To find the biaxial strain in the (0001) plane for which the volume per atom of NiCu3 (R-3m) equals 11.42 Å³ within 0.02 Å³, we run a series of PBE calculations in Quantum ESPRESSO 7.5. We can run calculations at -1, -0.5, 0, +0.5 and +1 %, and at no other settings.

We start at 0 %, which gives 11.57 Å³.

It is well established that stretching a crystal usually gives it more volume. With the current value too high, the sensible next choice is -1 %, and it yields 11.42 Å³. This is close enough to the target of 11.42 Å³, within the tolerance, and the search ends after two runs.